For Rb2HgF4 (I4/mmm), the biaxial strain in the (001) plane is sought at which the volume per atom equals 20.67 Å³ within a tolerance of 0.03 Å³. The calculations are done with PBE+D3(BJ) in GPAW. Calculations can be carried out only at the following settings: -2.25, -1.5, -0.75 and 0 %.

The search begins at 0 %, where the result is 21.03 Å³. With the value too high, the choice of the next setting follows from physics: stretching a crystal usually gives it more volume. The run at -0.75 % gives 20.85 Å³. A linear estimate from the last two results places the target at about -1.50 %. The closest setting available, -1.5 %, gives 20.67 Å³. The result agrees with the target of 20.67 Å³ within the tolerance, so the search is complete after three runs.